Question: at which biaxial strain in the (0001) plane does the volume per atom of WMoSeS3 (P3m1) reach 19.133 Å³, within 0.040 Å³? Calculations with rev-vdW-DF2 in VASP are used to find out. Calculations are limited to -1, 0, +1 and +2 %.

Run 1, at 0 %, yields 18.537 Å³.

Current value too low. As stretching a crystal usually gives it more volume, +2 % is the setting to try now. It gives 19.127 Å³. Target reached, and the search ends after two runs.